Runs with PBE in Quantum ESPRESSO search for the pressure that brings the lattice parameter b of NaZnHCl2 (Pmmm) to 3.275 Å, within 0.020 Å. At 0, 5, 10, 15 and 20 GPa a run is possible, and at no other setting.

Starting at 0 GPa yields 3.605 Å. Current value: too high. It is known that pressure usually shortens the lattice parameters. Accordingly, 10 GPa comes next and gives 3.359 Å.

From the last two runs, a linear estimate gives roughly 13.4 GPa. 15 GPa is the nearest setting on offer, and it yields 3.284 Å. That is within the tolerance of the target, so the search ends.